Tuning the density of Al2Pt (antifluorite) by pressure

At which pressure does the density of Al2Pt (antifluorite) reach 8.272 g/cm³, within 0.010 g/cm³? Calculations with AM05 in SIESTA answer this. Values are available at 0, 1.5, 3 and 4.5 GPa. Other settings have no entries.

The first run, at 0 GPa, gives 8.020 g/cm³. The current value is too low. The next setting is 1.5 GPa, because pressure raises the density. The result is 8.106 g/cm³. By a straight line through the last two points, the target lies at about 4.4 GPa. Nearest setting: 4.5 GPa. Result: 8.266 g/cm³. This matches the target of 8.272 g/cm³ within the tolerance. The search stops after three runs.